Matching a chosen elastic constant C12 within crystals of space group R32

Runs with HSE06 in the unnamed code are made on 9 crystals of space group R32, one candidate at a time, to find one with an elastic constant C12 of 90 GPa to within 5 GPa.

The mean nearest-neighbour distance of each candidate is known from earlier calculations:

| candidate | mean nearest-neighbour distance (Å) |
|---|---|
| TaNb2N3 | 2.213 |
| TaW2N3 | 2.190 |
| VW2N3 | 2.121 |
| Al2W3Mo3 | 2.542 |
| TaMo2N3 | 2.175 |
| Al2Ru3Mo3 | 2.479 |
| TaV2N3 | 2.087 |
| Al5Mo | 2.706 |
| Pd3Se2 | 2.529 |

Earlier results for crystals of space group R32 show that those with a larger mean nearest-neighbour distance mostly have a lower elastic constant C12, which guides the choice here.

The calculation for VW2N3, the first candidate, gives 204 GPa.

Above target, hence a candidate with a larger mean nearest-neighbour distance: Pd3Se2, with 2.529 Å, giving 92 GPa.

This is the crystal we were looking for, so the search stops here.